**HgTe (zinc blende): finding the share of Te replaced by S that gives a target bulk modulus**

The aim is to find the share of Te replaced by S at which the bulk modulus of HgTe (zinc blende) reaches 60 GPa, within 1 GPa. Calculations with PBEsol in VASP 6.6.1 are used to answer this. Runs can be performed at 0, 25, 50, 75 and 100 %, and at no settings in between.

The search begins at 50 %, with a result of 49 GPa. To learn which way the value moves, a second run is made at 0 %, since the result so far is too low. This run gives 42 GPa. The direction of the last step was wrong. Going to 75 %, on the other side, gives 54 GPa. Moving on in the same direction, the next run at 100 % yields 60 GPa, as the previous step was not large enough. The value is close enough to the target, and the search ends after four runs.